# Finding a target shear modulus among crystals that contain platinum

Using SevenNet-l3i5 in SevenNet, I calculate the shear modulus of 12 crystals that contain platinum one by one until one comes to 70 GPa, within 2 GPa. The table below lists the volume per atom of each candidate, taken from earlier calculations.

```
candidate           volume per atom (Å³)
Ca2MgPdPt (Imm2)                  22.766
Fe3Ni7PdPt (Pmmm)                 11.891
Ni3PtSi8 (P4/mmm)                 14.040
Fe6Co2NiPt3 (Amm2)                12.695
AuPd2Pt12 (C2/m)                  15.813
CoPtSi (P6_3/mmc)                 12.640
AlAgPtRu2 (I4mm)                  15.060
NiPd2PtSi4 (Pm)                   14.492
PdPtSiGe (Pmn2_1)                 16.083
PdPtTe4 (P2_1/c)                  25.139
Ni9PdPt2 (P4/mmm)                 12.155
CoCuPt (P3m1)                     12.827
```

I choose the candidates using a trend from earlier results: among crystals that contain platinum, the shear modulus is mostly lower where the volume per atom is larger.

Starting with CoPtSi, I find 54 GPa.

The result is below the target. I therefore choose Fe3Ni7PdPt, with a smaller volume per atom of 11.891 Å³, and get 82 GPa.

Since the value is too high, I move to Ni9PdPt2, whose volume per atom is larger at 12.155 Å³. The result is 70 GPa.

This is the crystal I was after, which ends the search.